From 14 crystals of space group Cm, a crystal is to be identified whose Debye temperature is 482.28 K, within 10.00 K. The Debye temperature is obtained one candidate at a time from SevenNet-l3i5 calculations in SevenNet 0.13.0. The values of mean nearest-neighbour distance from earlier calculations are collected in the following table.

| candidate | mean nearest-neighbour distance (Å) |
|---|---|
| Ni2Pt7Ir | 2.6692 |
| Zn4CdSnO6 | 2.0380 |
| AlIn4Sb5 | 2.7980 |
| Hg4TeSeS2 | 2.6474 |
| La2SiGeO7 | 1.8247 |
| Hf2SiGe3N8 | 1.9623 |
| MgZn5O6 | 1.9978 |
| Ga6PN5 | 1.9955 |
| Ga2InAsP2 | 2.4318 |
| Mg2Cd2SeS3 | 2.5135 |
| Y2SiGeO7 | 1.7962 |
| Mg4ZnCd2O7 | 2.1157 |
| W3GeSn2O15 | 1.9332 |
| Ga2Pt3Sn2 | 2.6272 |

Among crystals of space group Cm, the Debye temperature has in earlier results mostly fallen as the mean nearest-neighbour distance rises, and the search is guided accordingly.

1. The search begins with Hf2SiGe3N8. Its Debye temperature is calculated to be 453.70 K.
2. As the value falls short of the target, the next candidate should have a smaller mean nearest-neighbour distance. This is W3GeSn2O15, at 1.9332 Å, which gives 383.76 K.
3. The result for W3GeSn2O15 moved away from the target, contrary to the rule of thumb. The mean nearest-neighbour distance is therefore not all that determines the result. The search continues. To raise the result, the search moves to a smaller mean nearest-neighbour distance: Y2SiGeO7, with 1.7962 Å, gives 480.62 K.

This crystal is therefore the one sought, and the search ends.